# Searching crystals of three elements for a chosen formation energy

We have 12 crystals of three elements and want one with a formation energy of −0.568 eV/atom, within 0.100 eV/atom. The formation energy is calculated for one candidate at a time, with PBEsol using GPAW. We start from the mean atomic mass, which is known for all candidates. It is listed here:

```
candidate  structure  mean atomic mass (u)
Ti2Co3Ni        Amm2                    55
LuVO3           Imma                    55
Mg6SO5          P2/m                    21
CaZnO2         P-4m2                    34
AuTe2I          Pmma                   145
LaAgPb5       P4/mmm                   183
Ni3Ag2Sn2       C2/m                    90
Ti2CoCu         P4mm                    55
B3SbAs2         P3m1                    51
Ti4H3F5        P-43m                    24
Ag3Br2Cl       P-6m2                    86
Cr2CuS4         C2/m                    42
```

The choice is guided by earlier results for crystals of three elements. In these, a higher mean atomic mass mostly comes with a higher formation energy.

1. The first candidate is Mg6SO5, with a formation energy of −2.391 eV/atom.
2. That is too low, so the next candidate should have a higher mean atomic mass: Ni3Ag2Sn2, at 90 u. It gives 0.041 eV/atom.
3. Joining the last two results with a straight line points to a mean atomic mass near 73 u. The closest remaining candidate is Ag3Br2Cl, at 86 u, which yields −0.363 eV/atom.
4. Too high. Ti2Co3Ni, with a lower mean atomic mass of 55 u, comes next. It yields −0.307 eV/atom.
5. The result for Ti2Co3Ni moved away from the target, against the rule of thumb. So the mean atomic mass is not all that counts. The search continues. With the result too high, I turned to Cr2CuS4, which has a lower mean atomic mass (42 u), and obtained −0.604 eV/atom.

This crystal therefore meets the target, and the search stops after five runs.